## Finding the pressure that gives GaIn2Te2Se (Immm) a chosen mean nearest-neighbour distance

At which pressure does the mean nearest-neighbour distance of GaIn2Te2Se (Immm) equal 2.8886 Å, within 0.0020 Å? Calculations with r2SCAN in VASP settle it. Settings are fixed in advance. They are 0, 1, 2 and 3 GPa, and runs are possible at these only.

First run: at 0 GPa, the value is 2.9233 Å. So far the result is too high. Since pressure usually brings the atoms closer together, the search moves to 2 GPa. That run gives 2.8896 Å. That is close enough to 2.8886 Å. No further runs are needed.